There are 9 candidates, all films that contain indium. The goal is a surface energy of 0.48 J/m², with a tolerance of 0.06 J/m². Calculations use r2SCAN in VASP, one crystal at a time.

The mean nearest-neighbour distance of every candidate is known from earlier calculations. It is listed below.

| candidate | crystal structure | film | mean nearest-neighbour distance (Å) |
|---|---|---|---|
| Al2GaInN4(010) | Cm | 6.5 Å | 1.872 |
| Al2GaInTe3Se(010) | Immm | 11.7 Å | 2.800 |
| Al2In3As3P2(11-20) | R3m | 8.3 Å | 2.452 |
| Al2InBi2As(010) | Cm | 6.7 Å | 2.590 |
| In4Au(110) | Ccce | 11.3 Å | 2.804 |
| Ga2InSbAs2(11-20) | P3m1 | 4.3 Å | 2.479 |
| LiInO2(110) | I4_1/amd | 7.7 Å | 2.037 |
| ZnInAgTe3(010) | Cm | 8.9 Å | 2.668 |
| ScInN2(110) | P4/mmm | 6.8 Å | 2.245 |

The choice is guided by earlier results for films that contain indium. There, a larger mean nearest-neighbour distance usually means a lower surface energy. Al2In3As3P2(11-20) is calculated first. It gives 0.70 J/m². That is too high. The next candidate has a larger mean nearest-neighbour distance: Al2InBi2As(010), at 2.590 Å. It gives 0.49 J/m². The result matches 0.48 J/m². This crystal is the answer.